The task was to find the strain along [11-20] under uniaxial stress at which the uniaxial stress of Ge3Sn (R3m) reached -1.374 GPa, within 0.300 GPa. This was determined with PBE calculations in GPAW 26.7.0. Runs were restricted to -3, -1.5, +1.5 and +3 %.

The search started at +3 %, which gave 2.352 GPa. The last result was too high. The next setting, +1.5 %, was chosen on the side indicated by the fact that more stretching needs more tensile stress. It gave 1.212 GPa. The last two runs, joined by a straight line, indicated about -1.9 %. At -1.5 %, the closest available, the result was -1.286 GPa. The tolerance was met, and the search ended here.